## Selection of a crystal with a chosen band gap from crystals of space group Immm

Candidates from a set of 8 crystals of space group Immm are calculated in turn, with PBEsol+D3(BJ) in GPAW, until one has a band gap within 0.2 eV of 3.1 eV. The geometries come from an earlier relaxation with PBEsol. For all candidates, the mean atomic mass is known in advance. The values are as follows.

```
candidate,mean atomic mass (u)
Li5BrCl4,26
Al2GaN3,28
NaLiCu2O2,32
Mg3ZnF8,24
InCuAu2Sn2,135
LiC,9
MgZn3F8,31
NaLiCu2Se2,52
```

The choice is guided by earlier results for crystals of space group Immm. In these, a higher mean atomic mass mostly accompanies a smaller band gap. The calculation for NaLiCu2Se2, the first candidate, yields 0.8 eV. The value lies below the target. Next comes LiC, which has a lower mean atomic mass, namely 9 u, and gives 3.2 eV. This crystal fulfils the condition. The search ends after two runs.